I want to find, among 12 crystals of space group Pm-3m, one with a refractive index of 1.54 within 0.03. Each candidate is calculated separately with PBEsol in Quantum ESPRESSO.

The table below shows the band gap for every candidate, taken from earlier calculations.

| candidate | band gap (eV) |
|---|---|
| K4HCl3 | 3.8 |
| Rb4BrF3 | 4.8 |
| Cs3KH4 | 1.3 |
| KAg3Br4 | 0.6 |
| K3AgCl4 | 1.8 |
| Rb4Cl3F | 4.5 |
| Rb4Br3F | 4.0 |
| Li4H3Cl | 3.9 |
| Ba4Se3S | 1.9 |
| Na8Se3S | 2.1 |
| Na3LiCl4 | 5.2 |
| CsLi3F4 | 3.3 |

I choose using a trend from earlier results for crystals of space group Pm-3m: where the band gap is larger, the refractive index is mostly lower.

My first choice is K4HCl3, which gives 1.58. Too high. I move to a larger band gap and choose Rb4Br3F (4.0 eV), which gives 1.56. With this I have found the crystal for the target of 1.54 after two runs.